Which biaxial strain in the (110) plane gives Si3Sn (P-4m2) the wanted density

For Si3Sn (P-4m2), the biaxial strain in the (110) plane that gives a density of 3.53 g/cm³, within 0.01 g/cm³, is sought here with GFN1-xTB in tblite. Calculations can be carried out only at the following settings: -1, 0, +1 and +2 %.

The first run, at +2 %, gives 3.44 g/cm³. It is known that stretching a crystal usually lowers its density. With the current value too low, the search moves to 0 %, and the run returns 3.50 g/cm³. Drawing a straight line through the last two results points to about -1.0 %. At -1 %, the nearest setting available, the result is 3.53 g/cm³. That result lies within the tolerance, so the search stops here after three runs.